We search for the biaxial strain in the (001) plane that gives LaYTe6 (Amm2) an in-plane stress of 0.7 GPa within 0.2 GPa. The in-plane stress is calculated with PBE+D3(BJ) in VASP. Only the settings -1, -0.5, +0.5 and +1 % are available for calculation.

Run 1 is at -0.5 % and gives -0.8 GPa. The last result was too low. The relevant physical fact is that more stretching needs more tensile stress. Accordingly, +0.5 % was chosen next. This run gave 0.7 GPa. The deviation from 0.7 GPa is within the tolerance. In total, the search took two runs.